There are 13 iridium-doped crystals to choose from, and the goal is a substitution energy of 8.7 eV within 0.4 eV. Candidates are calculated in turn with HSE06 in the unnamed plane-wave code.

The distance to the site's neighbours of each candidate is already known from earlier calculations:

| candidate | crystal structure | defect | mean distance to neighbours (Å) |
|---|---|---|---|
| Ta2O5 | C2/c | Ir-doped, cell of 28 atoms | 1.961 |
| TaNO | C2/m | Ir-doped, cell of 36 atoms | 1.995 |
| Al2Pt | antifluorite | Ir-doped, cell of 24 atoms | 2.523 |
| Ru | hcp | Ir-doped, cell of 36 atoms | 2.663 |
| SnS | Pnma | Ir-doped, cell of 32 atoms | 2.384 |
| Al3Ru4Mo | I4/mmm | Ir-doped, cell of 32 atoms | 2.618 |
| Hf4Co7Ge6 | Im-3m | Ir-doped, cell of 34 atoms | 2.542 |
| Si2N2O | Cmc2_1 | Ir-doped, cell of 60 atoms | 1.931 |
| AlPt | P2_13 | Ir-doped, cell of 32 atoms | 2.578 |
| TaAlCo2 | Heusler | Ir-doped, cell of 32 atoms | 2.631 |
| Ti | hcp | Ir-doped, cell of 36 atoms | 2.860 |
| Al6CoRh2Ru3 | Cmmm | Ir-doped, cell of 48 atoms | 2.595 |
| Si3N4 | P6_3/m | Ir-doped, cell of 42 atoms | 1.959 |

For iridium-doped crystals, earlier results link a larger distance to the site's neighbours to a lower substitution energy in most cases. This is used to pick the next candidate.

I started with Ir-doped Ru and got a substitution energy of -0.2 eV. That is too low, so the next pick has a smaller distance to the site's neighbours: Ir-doped TaNO, with 1.995 Å. It gives 8.0 eV. Drawing a straight line through the last two results gives a distance to the site's neighbours of roughly 1.938 Å. The closest remaining match is Ir-doped Si2N2O at 1.931 Å, with a result of 8.4 eV. With this result inside the tolerance, the search is complete after three runs.